### Locating the biaxial strain in the (001) plane at which Ge2Sn2Se3S (Pm) reached the desired band gap

We sought the biaxial strain in the (001) plane at which Ge2Sn2Se3S (Pm) had a band gap of 0.40 eV, within 0.03 eV, and answered the question with rev-vdW-DF2 in VASP. Calculations could be performed at -3, -2, -1 and 0 %, and at these settings alone.

The first run, at 0 %, gave 0.52 eV. The first run used the extreme setting at one end of the available range, and its value was already too high. Only settings on one side of it could therefore bring the value down, and the next run used −2 %, which gave 0.17 eV.

A straight line through the last two runs reached the target at about −0.7 %. The nearest available setting was −1 %, which gave 0.39 eV. The result was therefore close enough to the target of 0.40 eV, and no further runs were made.